Which of 11 crystals that contain phosphorus has a volume per atom of 26.816 Å³, within 0.400 Å³? The volume per atom is calculated with HSE06 in VASP 6.6.1, one candidate at a time.

The following table gives the mean atomic mass, already known, for every candidate.

| candidate | structure | mean atomic mass (u) |
|---|---|---|
| Al3GaSb3P | R3m | 68 |
| Ga2BP3 | Imm2 | 41 |
| Li6PIO5 | F-43m | 22 |
| MgBe3Ge4P8 | C2 | 37 |
| In2BP3 | Imm2 | 56 |
| Ga2SbP | Pmc2_1 | 73 |
| ZnBeGeSnP4 | I-4 | 49 |
| Al5InP6 | P3m1 | 36 |
| Na4P3C4N | Amm2 | 21 |
| Ga2In3P5 | I-4m2 | 64 |
| Al2Ga2Sb3P | Cmm2 | 74 |

Earlier results for crystals that contain phosphorus show that a higher mean atomic mass mostly goes with a larger volume per atom. This is used to guide the choice of candidates.

The first crystal calculated is Na4P3C4N, with a volume per atom of 22.199 Å³. Since the result is too low, a higher mean atomic mass is required. The candidate MgBe3Ge4P8 (37 u) gives 18.473 Å³. Contrary to the rule of thumb, the result for MgBe3Ge4P8 moved away from the target. The mean atomic mass is therefore not a sufficient guide, and the search is continued. Since the result is too low, a higher mean atomic mass is required. The candidate Ga2SbP (73 u) gives 24.295 Å³. Too low a value calls for a higher mean atomic mass, and Al2Ga2Sb3P, with 74 u, is calculated next, yielding 26.724 Å³. The target, 26.816 Å³, is met by this crystal, which is therefore the one sought.